### Sheets that contain antimony: matching a target ionisation energy

The task is to find which of 11 sheets that contain antimony has an ionisation energy of 6.512 eV, within 0.090 eV. The ionisation energy is calculated for one candidate at a time, with HSE06@PBE in GPAW 26.7.0. The structures used here come from an earlier relaxation with r2SCAN+D3(BJ).

For each candidate, the band gap is known from previous calculations. The table collects these values.

```
candidate            form  band gap (eV)
SbAsO4       single layer          5.133
BiSbI6           2 layers          2.766
BiSb3Te2Se4  single layer          1.359
Bi3SbTe6         2 layers          0.924
Sb4Te5Se     single layer          0.949
Sb2S2O           2 layers          2.379
BiSb3Se6         2 layers          0.742
Bi2Sb2Te5Se      2 layers          0.767
Sb2S3        single layer          1.984
Ge3Sb2O9     single layer          5.596
YSbI6            2 layers          3.402
```

Among sheets that contain antimony, a larger band gap mostly goes with a higher ionisation energy. Earlier results show this. The choice of candidate follows from it.

The search starts with YSbI6. The result is 6.609 eV. Too high. The next pick is BiSbI6, whose band gap is smaller, at 2.766 eV. The result is 6.530 eV. This is the crystal sought. The search is complete.